The task is to find, among 14 crystals of space group Pm, one whose minimum optical phonon frequency is 38 cm⁻¹ within 3 cm⁻¹. The minimum optical phonon frequency comes from MACE-MPA-0 calculations in MACE, run for one candidate at a time. For each candidate, the bulk modulus from earlier calculations is as follows.

\begin{tabular}{lr}
\hline
candidate & bulk modulus (GPa) \\
\hline
Li4Zn2SiGeO8 & 87.2 \\
Ni7PdSi8 & 162.1 \\
Ta2NbPN2 & 161.1 \\
GeSn6C & 39.9 \\
HfSi5C6 & 182.9 \\
Ni6PtIrSi8 & 168.3 \\
MgZn4Cd3O8 & 107.2 \\
Ag2PdSn & 78.3 \\
Al3Ga2InP6 & 86.2 \\
Mg2ZnCdTe4 & 36.4 \\
Nb3NiSi4 & 195.6 \\
CoPtRu6Si8 & 195.4 \\
Ta4NbCr3C4 & 227.8 \\
Ni3CuAg2Sn2 & 108.3 \\
\hline
\end{tabular}

For crystals of space group Pm, earlier results link a higher bulk modulus to a higher minimum optical phonon frequency in most cases. This is used to pick the next candidate. For MgZn4Cd3O8, the first candidate, the result is 43 cm⁻¹. The result is above the target, so I moved to a crystal with a lower bulk modulus, namely Li4Zn2SiGeO8 at 87.2 GPa. It gives 101 cm⁻¹. Li4Zn2SiGeO8 broke the rule of thumb and moved the result away from the target, so more than the bulk modulus is involved. The search continues. To bring the value down, the next candidate has a lower bulk modulus: Mg2ZnCdTe4 (36.4 GPa). The result is 31 cm⁻¹. From the last two results, the linear estimate is a bulk modulus of about 41.5 GPa. Among those left, GeSn6C is nearest with 39.9 GPa. It gives 33 cm⁻¹. To bring the value up, the next candidate has a higher bulk modulus: Ag2PdSn (78.3 GPa). The result is 39 cm⁻¹. That matches the target within the tolerance, so the search stops with this crystal.